**Which of the bismuth-doped crystals has the wanted substitution energy**

The task is to find which of 9 bismuth-doped crystals has a substitution energy of 0.71 eV, give or take 0.06 eV. Each candidate is calculated in turn with PBEsol, using CP2K.

Earlier calculations already provide the change in volume per atom of each candidate, as listed below.

| candidate | crystal structure | defect | change in volume (%) |
|---|---|---|---|
| Sn3PbTe4 | Cmmm | Bi-doped, cell of 32 atoms | 0.41 |
| Cs2TeCl6 | Fm-3m | Bi-doped, cell of 36 atoms | -0.04 |
| TiSnS4 | Imma | Bi-doped, cell of 36 atoms | 1.99 |
| InCdSbTe | R3m | Bi-doped, cell of 28 atoms | 0.70 |
| SrLi2HfGe2 | P-62m | Bi-doped, cell of 36 atoms | 1.30 |
| As3P | R-3m | Bi-doped, cell of 32 atoms | 2.94 |
| Cd4Te3Se | P-43m | Bi-doped, cell of 32 atoms | 1.50 |
| Si2Ge3Sn | P3m1 | Bi-doped, cell of 24 atoms | 3.35 |
| CdHg4Te5 | I-4m2 | Bi-doped, cell of 30 atoms | 2.55 |

The choice of candidates is guided by what earlier results show for bismuth-doped crystals: a larger change in volume per atom usually comes with a higher substitution energy.

Starting with Bi-doped Cd4Te3Se, we find a substitution energy of 2.04 eV. The last result lies above the target, which calls for a smaller change in volume per atom. The candidate Bi-doped Sn3PbTe4, at 0.41 %, yields 0.67 eV. This is close enough to the target of 0.71 eV, so this crystal is the one the search was looking for, found after two runs.